Adjustment of pressure to obtain a prescribed density for TiTaNb2Cu4 (P4mm)

It is to be determined at which pressure the density of TiTaNb2Cu4 (P4mm) reaches 9.76 g/cm³, within 0.04 g/cm³. This is answered by calculations with r2SCAN in VASP 6.6.1. Runs are possible at the following settings only: 0, 4, 8 and 16 GPa.

The search is started at 0 GPa, where 9.35 g/cm³ is found.
The value obtained so far is too low. Since pressure raises the density, the next run is made with 8 GPa, which gives 9.76 g/cm³.
This result is accepted as within the tolerance, and the search is concluded.